A search among crystals of space group Cm that contain oxygen for a prescribed Young's modulus

Among 12 crystals of space group Cm that contain oxygen, one with a Young's modulus within 4.00 GPa of 64.22 GPa is sought. Calculations are performed with MACE-MPA-0 in MACE for a single candidate at a time. Values of the volume per atom from earlier calculations are listed below for all candidates.

| candidate | volume per atom (Å³) |
|---|---|
| GdSc3O6 | 14.33 |
| Sc2TiSnO7 | 14.15 |
| Ba3Ti2SnO9 | 13.61 |
| LuGa2InO6 | 12.42 |
| Zr2SnPb3O9 | 15.00 |
| La2SiGeO7 | 15.56 |
| CaZn5O6 | 13.24 |
| NaZrTiBiO6 | 16.98 |
| LiZrTiBiO6 | 15.44 |
| Mg2ZrHf2TiO10 | 13.22 |
| TaNbAl2O8 | 12.37 |
| Zn4B3SbO10 | 12.10 |

For crystals of space group Cm that contain oxygen, earlier results indicate that the Young's modulus is mostly lower where the volume per atom is larger. This trend is used to choose the next candidate. The first calculation, for TaNbAl2O8, gives 192.30 GPa. As the result exceeds the target, the next candidate should have a larger volume per atom. NaZrTiBiO6, at 16.98 Å³, is chosen and yields 64.00 GPa. Accordingly, this is the crystal sought, and the search is concluded.